Dependence of the lattice parameter c of RuO4 (C2/c) on pressure

This search determines the pressure that brings the lattice parameter c of RuO4 (C2/c) to 8.403 Å (tolerance 0.050 Å). Each run is a PET-MAD-S 1.6+D3(BJ) calculation in UPET. Runs are available only at 0, 1.5, 3 and 6 GPa.

We begin at 0 GPa and obtain 8.506 Å. Because pressure usually shortens the lattice parameters, a value that is too high calls for a move toward 1.5 GPa. That run gives 8.267 Å. The search ends without a match. Results for 0 GPa and 1.5 GPa, adjacent settings, lie on either side of 8.403 Å, both outside the tolerance. The nearest is 0 GPa at 8.506 Å. Interpolating linearly gives about 0.6 GPa.